# Finding the thickness of a film with (100) faces at which SrS3 (Aea2) reaches a target electron affinity

The aim here is to find the thickness of a film with (100) faces at which the electron affinity of SrS3 (Aea2) equals 2.862 eV to within 0.001 eV. The calculations use HSE06 as implemented in the unnamed plane-wave code. Calculations are available only at 6.7, 10.1, 13.5 and 16.9 Å.

A first calculation at 16.9 Å yields 2.859 eV.

A value that is too low at the extreme setting of the range leaves only one direction open. The search continued with 13.5 Å and obtained 2.862 eV.

The result is close enough to 2.862 eV to lie within the tolerance, so the search stops here.